Finding the share of P replaced by Te that gives RuPSe (P2_1/c) the wanted lattice parameter c

I looked for the share of P replaced by Te at which RuPSe (P2_1/c) has a lattice parameter c of 6.13 Å, within 0.01 Å. The runs used r2SCAN in the unnamed plane-wave code. Keep in mind that the settings are limited to 0, 8.33, 12.5 and 25 %.

The first run, at 12.5 %, gave 6.07 Å.

The value was too low. With one point I didn't know the direction, so I tried 25 %. That gave 6.13 Å.

This lies within the tolerance of the target. The search took two runs.